The biaxial strain in the (111) plane is varied until the density of RuGe (P2_13), calculated with PBE in VASP, lies within 0.030 g/cm³ of 9.556 g/cm³. Calculations are available only at -2, -1, 0, +1 and +2 %.

The first result, at 0 %, is 9.851 g/cm³.

The value so far is too high. Since stretching a crystal usually lowers its density, the next setting is +2 %, which gives 9.577 g/cm³. This meets the target of 9.556 g/cm³ within the tolerance after two runs.